Screening crystals of two elements for a target Fermi velocity

Target: a Fermi velocity of 3.57 ×10⁵ m/s, within 0.30 ×10⁵ m/s, among 9 crystals of two elements. Each candidate is calculated in turn using PBEsol+D3(BJ) in GPAW. The geometries used were relaxed with PBEsol in advance. The candidates are listed below with their mean atomic mass, which is already known.

```
candidate    structure  mean atomic mass (u)
InBi            P4/mmm                 161.9
InSb             I-4m2                 118.3
InAs              C2/m                  94.9
SrMg         CsCl type                  56.0
ZnTe         rock salt                  96.5
AlSb         NiAs type                  74.4
CuS           P4_2/mmc                  47.8
LiC        zinc blende                   9.5
MgAg         CsCl type                  66.1
```

For crystals of two elements, earlier data link a higher mean atomic mass to a higher Fermi velocity in most cases, and this steers the selection. The search starts with InAs, which gives 10.63 ×10⁵ m/s. Too high, so the search moves to a lower mean atomic mass and takes LiC, with 9.5 u. The result is 3.66 ×10⁵ m/s. That matches the target of 3.57 ×10⁵ m/s within the tolerance, so this is the crystal looked for, found after two runs.